**Matching a wanted minimum optical phonon frequency within crystals with the half-Heusler structure**

The task is to find, among 9 crystals with the half-Heusler structure, one with a minimum optical phonon frequency of 127.6 cm⁻¹ (within 4.0 cm⁻¹). Candidates are calculated one by one using SevenNet-l3i5 in SevenNet.

From earlier calculations, we already know the mean nearest-neighbour distance of every candidate. The table lists them.

```
candidate  mean nearest-neighbour distance (Å)
ErZnPb                                   2.877
PtIrSi                                   2.468
HfPtSi                                   2.641
MnPtSi                                   2.548
RuMoSi                                   2.502
VCoSi                                    2.359
NbCoSi                                   2.453
MnPdSb                                   2.705
MnHgSi                                   2.712
```

In earlier results for crystals with the half-Heusler structure, the minimum optical phonon frequency was mostly lower where the mean nearest-neighbour distance was larger. This helps decide which candidate to try.

The search opens with MnPtSi, whose minimum optical phonon frequency is 135.0 cm⁻¹. That is too high, so next is a crystal with a larger mean nearest-neighbour distance. This is HfPtSi, at 2.641 Å, and it gives 174.0 cm⁻¹. The result for HfPtSi moved away from the target, against the rule of thumb. So the mean nearest-neighbour distance is not all that counts. Since the result is too high, we turn to MnHgSi, which has a larger mean nearest-neighbour distance (2.712 Å). It gives 125.6 cm⁻¹. That fits the target of 127.6 cm⁻¹. The crystal is found after three runs.